Target: a volume per atom of 18.37 Å³ for SrCuSeF (P4/nmm), within 0.01 Å³. To get there, the strain along [110] under uniaxial stress is changed and each run is calculated in the unnamed code with HSE06. The available settings are -2, -1, 0, +1 and +2 %, and no others can be run.

Run 1, at 0 %, yields 18.42 Å³. So far the value is too high. Known from physics: stretching a crystal usually gives it more volume. Next run uses -1 % and gives 18.37 Å³. This meets the target of 18.37 Å³. Search ends.